The shear strain ε_xy is sought at which GaN (zinc blende) has a shortest interatomic distance of 1.963 Å (tolerance 0.001 Å). Runs are done with PBE in the unnamed plane-wave code. The available settings are limited to 0, +0.29, +0.57, +0.86, +1.14, +1.43, +1.71 and +2 %, and no runs are possible in between.

The initial calculation is made at 0 % and returns 1.970 Å. Setting +0.29 % was chosen next. The first run, at the end of the available range, had given a value above the target, which leaves only settings on one side. The run with +0.29 % gives 1.968 Å. A straight line through the two latest points meets the target near +1.01 %, so +1.14 % is chosen. Result: 1.963 Å. This is within tolerance of the target, and the search ends.

The runs described above are listed below in the order in which they were carried out.

| strain (%) | shortest distance (Å) |
|---|---|
| 0 | 1.970 |
| 0.29 | 1.968 |
| 1.14 | 1.963 |